Calculations with PBEsol in Quantum ESPRESSO search 9 films with (100) faces that contain germanium for a work function of 4.764 eV, within 0.030 eV. One candidate is calculated at a time. For each candidate, the mean nearest-neighbour distance was calculated earlier. These values appear below.

```
candidate,crystal structure,film,mean nearest-neighbour distance (Å)
CoPdGe2(100),Pmn2_1,5.1 Å,2.3441
Pt2SiGe(100),Pmn2_1,5.4 Å,2.4038
Ti2SiGe(100),–,"7 Å, Ti at the surface",2.4767
Ti2Si3Ge(100),C2,4.2 Å,2.4598
SrPd2Ge2(100),I4/mmm,4.4 Å,2.5646
MgMnGe(100),P4/nmm,5.7 Å,2.5253
NiPtSiGe(100),Pmn2_1,7.0 Å,2.3289
Si2GeC(100),P-4m2,12.2 Å,2.0516
NiPdGe2(100),Pmn2_1,5.2 Å,2.3532
```

Among films with (100) faces that contain germanium, a larger mean nearest-neighbour distance mostly goes with a smaller work function, according to earlier results. The search made use of this.

The first calculation, for Ti2Si3Ge(100), gives 4.300 eV. This is too low. A crystal with a smaller mean nearest-neighbour distance is next. This is NiPtSiGe(100), with a mean nearest-neighbour distance of 2.3289 Å. It gives 4.841 eV. From the last two results, a linear estimate gives a mean nearest-neighbour distance of about 2.3475 Å. The next candidate is CoPdGe2(100), with 2.3441 Å. It gives 4.635 eV. Of the values computed in three runs, the one for NiPtSiGe(100) (4.841 eV) came closest. By those results and the search rule, the wanted crystal should have a mean nearest-neighbour distance between 2.3289 Å and 2.3441 Å. No untried candidate falls there, so the search ends without a result.